### Tuning the isotopically pure lattice thermal conductivity at 300 K of SiSn (wurtzite) by pressure

Looking for the pressure that gives SiSn (wurtzite) an isotopically pure lattice thermal conductivity at 300 K of 48.1 W/(m K) (within 0.9 W/(m K)). Using PET-MAD-S 1.6+D3(BJ) in UPET. We can compute at 0, 1, 2 and 4 GPa and at no other settings.

Run 1, at 1 GPa, gives 61.7 W/(m K). Value too high so far. Direction unknown, so tried 0 GPa. Got 66.8 W/(m K). From a straight line through the last two results: about 3.7 GPa. Nearest setting, 4 GPa, gives 48.1 W/(m K). That is within the tolerance. We stop here.

The runs above, listed in order:

| pressure (GPa) | lattice thermal conductivity at 300 K, single isotopes (W/(m K)) |
|---|---|
| 1 | 61.7 |
| 0 | 66.8 |
| 4 | 48.1 |